Selecting from crystals of space group Cm a crystal with a wanted formation energy

Task: search 8 crystals of space group Cm for a formation energy of −0.41 eV/atom within 0.06 eV/atom, running MACE-MPA-0 in MACE for one candidate at a time. Start from volume per atom, known for each candidate from earlier calculations.

| candidate | volume per atom (Å³) |
|---|---|
| Y2Sc3Al3N8 | 11.554 |
| AlGaIn4N6 | 14.248 |
| AlIn2N3 | 14.101 |
| CuAgGeSe3 | 24.278 |
| Ge2BiSbTe4Se | 32.322 |
| Si7Ge | 20.898 |
| MgZn5O6 | 12.368 |
| Y2TaSbO8 | 13.518 |

Earlier results for crystals of space group Cm show volume per atom and formation energy mostly rising together: a larger volume per atom, a higher formation energy. The next candidate is chosen accordingly. Calculating Si7Ge first yields a formation energy of 0.00 eV/atom. To bring the value down, we choose a smaller volume per atom. AlGaIn4N6 has 14.248 Å³ and gives −0.30 eV/atom. Linear estimate from the last two results: a volume per atom of about 11.810 Å³. The closest remaining candidate is Y2Sc3Al3N8, at 11.554 Å³. It gives −1.45 eV/atom. A linear estimate places the target at about 13.990 Å³ in volume per atom. Of the remaining crystals, AlIn2N3 (14.101 Å³) is nearest. Result: −0.40 eV/atom. This crystal meets the tolerance and ends the search.